The aim is to locate the biaxial strain in the (010) plane for which Ni2PdIrSi4 (Pm) has an in-plane stress of 2.755 GPa, accurate to 0.400 GPa, and VASP calculations at the PBEsol level serve this purpose. In practice this question can only be addressed at -2, -1, +1 and +2 %, since these are the only settings at which runs are possible.

Starting at +1 %, one obtains 1.452 GPa.

The result so far was too low, and since more stretching needs more tensile stress, the next run used +2 %, which gave 2.829 GPa.

This lies within the tolerance, and the search ended there.

Between the calculated settings, exactly 2.755 GPa would correspond to roughly +1.95 %.